We want a crystal with a density of states near the Fermi level of 0.10 states/eV per atom, within 0.01 states/eV per atom, from a list of 10 crystals of space group Imm2 that contain nitrogen. Method: PBE, program: SIESTA 5.4.2, one candidate per run. The structures used here were relaxed with PBEsol first.

Here is the mean atomic mass for every candidate, known before the search:

```
candidate  mean atomic mass (u)
GaB2PN2                    25.1
TaNb2CN2                   67.8
HfTaWN3                    97.6
HfTiTaN3                   74.9
Al2InAsN2                  45.3
HfTaNbN3                   82.4
TiMo3CN                    60.3
HfTiNbN3                   60.2
HfTi2CN2                   52.4
InB2PN2                    32.6
```

The choice is guided by earlier results for crystals of space group Imm2 that contain nitrogen, where a higher mean atomic mass mostly came with a higher density of states near the Fermi level.

Run 1 is TaNb2CN2, and the density of states near the Fermi level comes out as 0.36 states/eV per atom.

The last result is above the target, so the search moves to a lower mean atomic mass. InB2PN2, with 32.6 u, gives 0.08 states/eV per atom.

Below target. Next is Al2InAsN2, with a higher mean atomic mass (45.3 u). Result: 0.15 states/eV per atom.

Wrapping up the search here. None of the candidates we haven't tried has a mean atomic mass between 32.6 u and 45.3 u, which is where the results so far and the guiding rule say the wanted crystal should be. InB2PN2 came closest with 0.08 states/eV per atom.